A density of states near the Fermi level of 0.289 states/eV per atom, within 0.040 states/eV per atom, is wanted from one of 11 crystals that contain titanium. Calculations with LDA (VWN) in FLEUR test the candidates one after another. The geometries come from an earlier relaxation with PBE.

As a guide, here is the known mean atomic mass of every candidate.

\begin{tabular}{lrr}
\hline
candidate & structure & mean atomic mass (u) \\
\hline
LuTi5 & P6/mmm & 69 \\
Ti2NiCu3W2 & I4mm & 89 \\
Ti4NbN5 & C2/m & 35 \\
Ti2NbN3 & P-3m1 & 38 \\
TiMoN2 & P-3m1 & 43 \\
TiAlWMo & F-43m & 89 \\
TiNbSi2 & Immm & 49 \\
TiNi & CsCl type & 53 \\
TiCrN2 & P4/mmm & 32 \\
ScTiN2 & Pmmn & 30 \\
Ti2CuPt & P4/mmm & 89 \\
\hline
\end{tabular}

In crystals that contain titanium, a higher mean atomic mass tends to come with a higher density of states near the Fermi level. Earlier results show this, and it steers the next pick.

1. The first candidate is Ti2NiCu3W2. Its density of states near the Fermi level comes out as 1.048 states/eV per atom.
2. That is too high. So we take a crystal with a lower mean atomic mass: TiNi, at 53 u. It gives 1.439 states/eV per atom.
3. The result for TiNi went the wrong way. The mean atomic mass does not fully control the result. The search continues. We need to come down, so we choose ScTiN2, whose mean atomic mass is lower, at 30 u. This gives 0.317 states/eV per atom.

The target was 0.289 states/eV per atom, and this crystal meets it. We stop after three runs.